I wanted to find the share of Mo replaced by W at which NbMo2 (CdI2 type) has a mean nearest-neighbour distance of 2.7803 Å, give or take 0.0006 Å, and used PBE in VASP to get there. My runs are limited to 0, 25, 50, 75 and 100 %, with nothing in between.

My first run was at 0 %, which gives 2.7650 Å. A run at one limit of the range gave a value that is too low. The search can only move inward from there. Next comes 25 %, with a result of 2.7690 Å. Linearly, the last two runs point to about 96 %. I used 100 %, the nearest available setting, which comes out at 2.7803 Å. That is within the tolerance, so I stopped there.